# The volume per atom of Zr3HfO8 (P4/mmm) as a function of pressure

For Zr3HfO8 (P4/mmm), we seek the pressure at which the volume per atom equals 10.485 Å³ within 0.010 Å³, using LDA calculations in Quantum ESPRESSO. For reference, the available settings are 0, 1.5, 3, 4.5 and 6 GPa, and no others.

At 0 GPa, the first calculation yields 10.547 Å³. A value that is too high calls for a change of setting, and pressure lowers the volume per atom. The next choice is 3 GPa, with a result of 10.434 Å³. A linear estimate based on the two most recent runs points to about 1.6 GPa. Running at the nearest setting, 1.5 GPa, gives 10.489 Å³. The value is now close enough to 10.485 Å³, and the search ends after three runs.

All runs described so far appear in the following table, in the order they were carried out.

```
pressure (GPa)  volume per atom (Å³)
0                             10.547
3                             10.434
1.5                           10.489
```